## Target shear modulus for SiSn (rock salt): search over share of Sn replaced by Ge

At which share of Sn replaced by Ge does the shear modulus of SiSn (rock salt) come to 38.9 GPa, within 0.5 GPa? Calculations with PET-OMAD-S in UPET 0.3.1 are used to answer this. Calculations are available only at the following settings: 0, 25, 50, 75 and 100 %.

At 75 %, the first run yields 35.0 GPa. Being too low, and with the direction not yet known from one run, the result calls for a second run at 25 %. This gives 29.2 GPa.

The last step went in the wrong direction, so the next run is at 100 %, on the other side. It gives 39.0 GPa. This meets the target within the tolerance. In total, three runs were needed.